Task: among 10 crystals that contain boron, find one whose band gap is 1.5 eV, within 0.2 eV. The band gap comes from optPBE-vdW calculations in VASP 6.6.1, done one at a time.

The table below gives the mean nearest-neighbour distance of every candidate, taken from earlier calculations.

| candidate | mean nearest-neighbour distance (Å) |
|---|---|
| SiBPN4 (R3) | 1.5025 |
| AlB2N3 (P3m1) | 1.6022 |
| B3SbAsP (Cm) | 2.0462 |
| MoB (I4_1/amd) | 2.1036 |
| BP (zinc blende) | 1.9762 |
| BN (wurtzite) | 1.5713 |
| WB (I4_1/amd) | 2.1188 |
| Al2BAs3 (Imm2) | 2.2469 |
| MnB (I4_1/amd) | 1.9929 |
| TiB (I4_1/amd) | 2.1103 |

For crystals that contain boron, earlier results show that the band gap is mostly smaller where the mean nearest-neighbour distance is larger. This helps in choosing which candidate to try.

1. MoB is calculated first. The result is 0.0 eV.
2. Too low. The search moves to a smaller mean nearest-neighbour distance and takes BP (1.9762 Å). Its result is 1.4 eV.

The target of 1.5 eV is met by BP, at 1.4 eV. That took two runs.